# Search over strain along the line at right angles to a shortest lattice vector under uniaxial stress for a prescribed electron affinity of WS2 (single layer)

This section describes a search for the strain along the line at right angles to a shortest lattice vector under uniaxial stress at which the calculated electron affinity of WS2 (single layer) equals 4.01 eV within 0.01 eV. All runs used PBE as implemented in GPAW. Runs are available at 0, +0.8, +1.6 and +3.2 % and at no other settings.

We began at +3.2 %, which yields 4.14 eV.

Since the first run was made at an extreme setting and the value obtained was too high, the remaining settings all lie on one side. Of these, +0.8 % is the next, and it gives 3.96 eV.

A linear estimate based on the last two points places the target near +1.47 %. We therefore ran at +1.6 %, the closest setting available, and obtained 4.02 eV.

As this falls within the tolerance, the search stops, having taken three runs in total.